The task is to find, among 9 crystals that contain beryllium, a crystal whose band gap is 0.49 eV, with a tolerance of 0.10 eV. Each candidate is calculated in turn using PBEsol in Quantum ESPRESSO.

The table below lists the formation energy of each candidate, taken from earlier calculations.

| candidate | structure | formation energy (eV/atom) |
|---|---|---|
| Be4Te3Se | P-4m2 | -0.44 |
| BeS | wurtzite | -1.11 |
| ZnBeHgTe3 | P3m1 | -0.22 |
| ZnBeTe2 | P3m1 | -0.34 |
| MgBe7 | P-6m2 | 0.26 |
| Mg2ZnBe2O5 | Imm2 | -2.39 |
| BeTeO4 | I-4 | -1.34 |
| Be3HgSe2S2 | R3m | -0.66 |
| Ca2BeF6 | Immm | -3.39 |

The choice is guided by earlier results for crystals that contain beryllium, in which those with a higher formation energy mostly have a smaller band gap.

Starting with Mg2ZnBe2O5, we obtain a band gap of 3.03 eV. As the result lies above the target, the next choice is Be3HgSe2S2, with a higher formation energy of -0.66 eV/atom. It gives 0.44 eV. This crystal meets the requirement, and the search is complete.